On the dependence of the distance to the site's neighbours of Cu (fcc) on share of Cu replaced by V

The aim is to find, by calculation with MACE-MPA-0 in MACE, the share of Cu replaced by V for which the distance to the site's neighbours of Cu (fcc) equals 2.609 Å within 0.002 Å. Calculations are available at 0, 3.7, 6.25 and 12.5 % and at no other settings.

At 3.7 %, the starting point, the result is 2.589 Å. The value falls short of the target, but one run alone does not reveal which way the setting should change. A second run at 6.25 % gives 2.593 Å.

Still short of the target after a step in the correct direction, the search continues at 12.5 %, which gives 2.609 Å. With this result inside the tolerance, the search stops here, having taken three runs.

In the table below, the runs are listed once more, in the order in which they were performed.

| share replaced (%) | mean distance to neighbours (Å) |
|---|---|
| 3.7 | 2.589 |
| 6.25 | 2.593 |
| 12.5 | 2.609 |